We look for the biaxial strain in the (001) plane at which the mean nearest-neighbour distance of Ni3PtGe4 (Pm) equals 2.4263 Å, allowing a tolerance of 0.0010 Å. The answer comes from calculations with PBE in SIESTA. For this question, results exist at 0, +1.5, +3 and +4.5 % only.

At 0 %, the starting point, the result is 2.4088 Å. The value so far is too low. Since stretching a crystal usually moves its atoms apart, the next setting to try is +3 %, which gives 2.4257 Å. This is close enough to 2.4263 Å to stop, after two runs in total.